Goal: find which of 12 aluminium-doped crystals that contain sulfur has a maximum gap near the Fermi level of 1.337 eV, within 0.070 eV. Candidates are calculated one at a time with r2SCAN in VASP.

Earlier calculations have already provided the change in volume per atom of every candidate:

```
candidate   crystal structure                      defect  change in volume (%)
TiSn3S8                  R-3m  Al-doped, cell of 24 atoms                  −2.7
Cd5HgS6                    Pm  Al-doped, cell of 24 atoms                  −0.8
Sn4Se3S5                  R3m  Al-doped, cell of 24 atoms                  −2.3
MgCdS2                   R-3m  Al-doped, cell of 28 atoms                  −1.1
In2S3                    R-3c  Al-doped, cell of 30 atoms                  −2.0
CdZnS2                   P3m1  Al-doped, cell of 36 atoms                   1.1
MgCd3Se2S2               Cmm2  Al-doped, cell of 32 atoms                   0.3
ZnS                    P6_3mc  Al-doped, cell of 36 atoms                   1.1
Zn2SeS                 P6_3mc  Al-doped, cell of 32 atoms                   1.1
Cd3HgS4                  Amm2  Al-doped, cell of 32 atoms                  −0.9
MgZn2CdS4                P3m1  Al-doped, cell of 32 atoms                  −0.5
CdHgS2                    R3m  Al-doped, cell of 28 atoms                  −1.0
```

Among aluminium-doped crystals that contain sulfur, a larger change in volume per atom has mostly gone with a larger maximum gap near the Fermi level in earlier results, and the choice follows this.

Al-doped Sn4Se3S5 comes first and gives 0.728 eV.

Since the value is too low, we pick Al-doped MgCdS2, whose change in volume per atom is larger at −1.1 %. The result is 1.934 eV.

Linear estimate from the last two results: change in volume per atom about −1.7 %. Nearest remaining: Al-doped In2S3, with −2.0 %, giving 1.150 eV.

With all three runs done, the search has not reached its target of 1.337 eV. The change in volume per atom sought should fall between −2.0 % and −1.1 %, as the results and the search rule indicate, but the untried candidates all lie outside that range. The closest value, 1.150 eV, belongs to Al-doped In2S3.